This search looked for the biaxial strain in the (10-10) plane at which Ba2NaLiAs2 (P-62m) had a density of 4.219 g/cm³, within 0.008 g/cm³. All runs used CHGNet 0.3.0 in the chgnet package. Only the settings -3, -1.5, 0, +1.5 and +3 % were accessible to the calculations.

The first run, at 0 %, gave 4.317 g/cm³. The value at that point was too high. Since stretching a crystal usually lowers its density, the next run used +1.5 %, which gave 4.284 g/cm³.

A linear estimate from the last two runs put the target at about +4.5 %, so we ran at +3 %, the closest setting available. It gave 4.224 g/cm³. This was close enough to the target, and we stopped the search at that point.